**Tuning the density of TaVO5 (I4mm) by pressure**

TaVO5 (I4mm), density. Want 5.55 g/cm³, within 0.06 g/cm³. Will scan pressure. PBEsol calculations in Quantum ESPRESSO. Settings are limited to 0, 5, 10 and 20 GPa. Other values cannot be run.

First calculation at 0 GPa gives 4.37 g/cm³. 5 GPa is next, because pressure raises the density and the value so far is too low. It gives 4.51 g/cm³. Step helped, but too small. Continued to 10 GPa. Value: 4.66 g/cm³. Closer, still short. Further to 20 GPa. Result: 5.53 g/cm³. The result is within the tolerance. The search is finished after four runs.

All runs so far, in the order they were made:

```
pressure (GPa),density (g/cm³)
0,4.37
5,4.51
10,4.66
20,5.53
```